Reaching a set band gap in Mg4CBr4 (I4/mmm) by adjusting the pressure

Which pressure brings the band gap of Mg4CBr4 (I4/mmm) to 1.81 eV, give or take 0.02 eV? The answer comes from r2SCAN calculations in GPAW. No values are stored for settings other than 0, 1.5, 3 and 6 GPa.

The search opens with a run at 0 GPa, which gives 1.51 eV. A first run at the edge of the range gave a value that was too low. Because settings remain on one side only, 1.5 GPa is tried next. It gives 1.60 eV. By a linear estimate from the last two runs, the target lies at about 5.0 GPa. Running at 6 GPa, the nearest available setting, gives 1.82 eV. Since this lies within the tolerance of the target, no further runs are needed.

Each run mentioned so far is given below, in order of execution.

```
pressure (GPa)  band gap (eV)
0                        1.51
1.5                      1.60
6                        1.82
```